Calculations with PET-OMat-S in UPET were used to find the share of Pd replaced by Ni giving Ti2TaPd3Ge3 (Amm2) a density of 8.99 g/cm³, within 0.03 g/cm³. Only the settings 0, 33.3, 66.7 and 100 % were available for the runs.

The search began at 33.3 %, which gave 9.23 g/cm³.

Too high so far. One run alone could not show the direction, and a second was made at 100 %, with 8.76 g/cm³.

From the last two runs, a linear estimate pointed to about 67 %. At 66.7 %, the nearest setting available, the result was 8.99 g/cm³.

The result fell within the tolerance, and no further runs were needed.